Calculations with PET-MAD-S 1.6 in UPET are used to search 10 crystals of four elements for one whose longitudinal speed of sound comes to 3.6 km/s, allowing a deviation of 0.1 km/s, with one candidate calculated at a time.

The mean atomic mass of each candidate is already known and is listed in the table below.

```
candidate             mean atomic mass (u)
AlInSbP (Pmm2)                       73.63
Li3TlTe2Se (P4/mmm)                  79.91
MgCd5TeSe5 (Cm)                      92.40
Ti4AlSbC2 (P-6m2)                    45.53
La2Ga4Pd3Ir (P4mm)                  106.82
YSc3Al2N6 (Cm)                       30.15
TiWMoC2 (R3m)                        70.34
YAlAg2H8 (I-4)                       28.31
ZnSnAsP (I2_12_12_1)                 72.50
HfTiSiGe (Pm)                        81.77
```

For crystals of four elements, earlier results indicate that a higher mean atomic mass mostly comes with a lower longitudinal speed of sound. This relation is used to direct the search.

1. Starting with Ti4AlSbC2, the calculation gives a longitudinal speed of sound of 7.1 km/s.
2. Because the value exceeds the target, La2Ga4Pd3Ir is tried next, since its mean atomic mass of 106.82 u is higher. It returns 3.7 km/s.

With this result, the crystal in question is identified as the one that was sought, after two runs in total.